Among 9 crystals that contain sulfur, we are looking for one with a band gap of 2.48 eV, within 0.10 eV. We compute the band gap for one crystal after another, using revPBE in Elk. The crystal structures were relaxed beforehand with PBE, and these calculations start from those structures.

To guide the choice we have the mean atomic mass for all candidates, as listed here.

\begin{tabular}{lr}
\hline
candidate & mean atomic mass (u) \\
\hline
KNa2PS4 (I-42m) & 30.54 \\
LaAgSO (P4/nmm) & 73.71 \\
NaYS2 (R-3m) & 44.00 \\
KAg2PS4 (I-42m) & 51.76 \\
ZnS (P6\_3mc) & 48.72 \\
KYS2 (R-3m) & 48.03 \\
Ge2TeS (P4/mmm) & 76.23 \\
Cu2ZnSnS4 (I-42m) & 54.93 \\
LiYS2 (R-3m) & 39.99 \\
\hline
\end{tabular}

For crystals that contain sulfur, earlier results suggest that a higher mean atomic mass mostly goes with a smaller band gap. That tells us which candidate to try. Starting with ZnS, the band gap is 2.15 eV. This is below the target. The next crystal is NaYS2, whose mean atomic mass of 44.00 u is lower. It gives 2.38 eV. NaYS2 meets the target with 2.38 eV. That took two runs.